Search among crystals of space group C222_1 for a target band gap

We searched 12 crystals of space group C222_1 for one with a band gap of 3.125 eV (within 0.200 eV). Candidates were calculated one after another with PBE in Quantum ESPRESSO.

The mean nearest-neighbour distance of each candidate was already known from earlier calculations and is listed below.

\begin{tabular}{lr}
\hline
candidate & mean nearest-neighbour distance (Å) \\
\hline
AlGaBAs3 & 2.246 \\
AlGaBSb3 & 2.445 \\
SiCO4 & 1.433 \\
GaPO4 & 1.598 \\
SiO2 & 1.621 \\
AlGaBP3 & 2.134 \\
Li2GaInO4 & 1.919 \\
AlGaBN3 & 1.716 \\
Si2Ge3Pb & 2.487 \\
Li2AlGaO4 & 1.835 \\
Ti3MoN2 & 2.032 \\
SiGeO4 & 1.656 \\
\hline
\end{tabular}

Among crystals of space group C222_1, a larger mean nearest-neighbour distance had mostly gone with a smaller band gap in earlier results, and we chose candidates accordingly.

1. The search began with SiCO4. Its band gap was 6.410 eV.
2. This was too high, so a crystal with a larger mean nearest-neighbour distance came next: Ti3MoN2, whose mean nearest-neighbour distance is 2.032 Å. It gave 0.000 eV.
3. A linear estimate gave about 1.740 Å for the mean nearest-neighbour distance. The closest candidate left was AlGaBN3, with 1.716 Å, and it came out at 3.007 eV.

It was within the tolerance, so this crystal was the one sought and the search stopped.